To identify which of 12 sheets that contain indium has an effective hole mass of 2.07 mₑ within 0.07 mₑ, we compute the effective hole mass of individual candidates sequentially with PBEsol in VASP 6.6.1.

The following table gives the band gap of the candidates, taken from previous calculations.

| candidate | band gap (eV) |
|---|---|
| Al4GaInTe2Se4 | 1.644 |
| GaIn2Sb3Se9 | 0.681 |
| InI3 | 1.834 |
| InBCO | 0.742 |
| GaIn2Sb3S9 | 0.981 |
| In4TeSe2S | 1.289 |
| In2Si2Te5S | 0.764 |
| In2Si2TeS5 | 1.651 |
| AlGaIn2Te2Se2 | 1.175 |
| InSiTeS2 | 1.516 |
| AlGa3In4Se2S6 | 2.047 |
| Al3GaIn2Te2Se4 | 1.876 |

As earlier results for sheets that contain indium show, candidates whose band gap is larger usually have an effective hole mass that is larger as well. The search is steered by this trend.

Calculation of the effective hole mass of GaIn2Sb3S9, the first candidate, gives 0.50 mₑ. The result being too low, the search proceeds to In2Si2TeS5, whose band gap of 1.651 eV is larger. It returns 0.50 mₑ. This result is too low, so a crystal with a larger band gap is chosen next: AlGa3In4Se2S6, with a band gap of 2.047 eV. It gives 3.75 mₑ. From a straight line through the last two results, a band gap of about 1.842 eV is expected to meet the target. The remaining candidate nearest to this is InI3, at 1.834 eV, giving 0.58 mₑ. A linear estimate places the target at a band gap of about 1.934 eV. Among the candidates still available, Al3GaIn2Te2Se4 (1.876 eV) lies nearest and returns 2.06 mₑ. Accordingly, this is the crystal in question, and the search ends here.